To find the strain along [001] under uniaxial stress that brings the transverse strain of SiGeSn2O8 (Cmmm) to −0.57 % (within 0.08 %), a series of PBEsol calculations was run in Quantum ESPRESSO 7.5. Only the following settings can be checked: -2.4, -1.2, +1.2 and +2.4 %.

Run 1 was made at +1.2 % and gave −0.39 %. The value so far is too high. Since a crystal that is stretched in one direction usually shrinks across it, the next run moves to +2.4 %, which gives −0.78 %. The search ends without a match. The target of −0.57 % lies between the results for +1.2 % and +2.4 %, two neighbouring settings, but neither is within tolerance. The closest is +1.2 %, with −0.39 %. A straight line between the two results reaches the target at about +1.8 %.